Using VASP with r2SCAN+rVV10, we locate the strain along [111] under uniaxial stress at which AcH2 (fluorite) reaches a density of 7.472 g/cm³ to within 0.008 g/cm³. The available settings are limited to -2.25, -1.5, -0.75 and 0 %.

A first run at -0.75 % gives a value of 7.456 g/cm³. The current value is too low. Since stretching a crystal usually lowers its density, the next run uses -2.25 % and gives 7.532 g/cm³. Since the results at -2.25 % and -0.75 % bracket the target, we calculate at -1.5 % in between and obtain 7.495 g/cm³. None of the available settings gives a result within the tolerance. The results for the neighbours -1.5 % and -0.75 % enclose the target of 7.472 g/cm³, and -0.75 % lies nearest with 7.456 g/cm³. Interpolating linearly between them gives roughly -1.06 % for the target.